The search asks which of 12 films that contain nitrogen has a minimum direct gap of 1.15 eV, within 0.06 eV. The minimum direct gap is calculated with PBEsol in VASP, one candidate at a time.

For each candidate, the mean nearest-neighbour distance is already available from earlier calculations and is collected in the table that follows.

```
candidate,crystal structure,film,mean nearest-neighbour distance (Å)
Ga2InN3(110),Cmc2_1,9.9 Å,1.941
YSc2InN4(010),C2/m,8.2 Å,2.151
NaTaN2(11-20),R-3m,9.3 Å,2.086
AlGaAsN(11-20),P3m1,3.6 Å,1.959
Y2Al4Ga3N9(010),–,"14 Å, Y at the surface",1.932
SiGeN2O(010),Cm,8.9 Å,1.691
Ga3As2N(100),Imm2,5.6 Å,2.095
BN(10-10),wurtzite,11.0 Å,1.510
GaAlN2(100),Pmn2_1,4.7 Å,1.840
ScInN2(010),Pmc2_1,12.2 Å,2.074
AlIn3N4(11-20),P3m1,5.1 Å,1.998
Ca2IN(11-20),R-3m,3.8 Å,2.464
```

Earlier results for films that contain nitrogen show that those with a larger mean nearest-neighbour distance mostly have a smaller minimum direct gap, and this guided the choice of candidates.

A first calculation, for Ga3As2N(100), returns 0.89 eV.

To bring the value up, the search turns to AlIn3N4(11-20), which has a smaller mean nearest-neighbour distance of 1.998 Å. Its result is 0.45 eV.

Contrary to the rule of thumb, AlIn3N4(11-20) took the value further from the target. The mean nearest-neighbour distance evidently does not decide the outcome by itself, and the search goes on. To bring the value up, the search turns to GaAlN2(100), which has a smaller mean nearest-neighbour distance of 1.840 Å. Its result is 1.65 eV.

A straight line through the last two results puts the target at a mean nearest-neighbour distance of about 1.906 Å. Of the candidates left, Y2Al4Ga3N9(010) comes closest, with 1.932 Å, and gives 1.16 eV.

This crystal is the one that was looked for, and the search stopped here.